Finding the biaxial strain in the (001) plane that gives CsAlO2 (Fd-3m) its desired band gap

Calculations with PBE, performed in SIESTA 5.4.2, are used to locate the biaxial strain in the (001) plane at which CsAlO2 (Fd-3m) has a band gap of 4.258 eV, within 0.010 eV. Calculations are available only at the following settings: -1, 0, +1 and +2 %.

At 0 %, the starting point, the calculation returns 4.226 eV. Because the value is below the target and its trend is not yet known, the next run is placed at −1 %. It gives 4.264 eV. With this result inside the tolerance, the search is complete after two runs.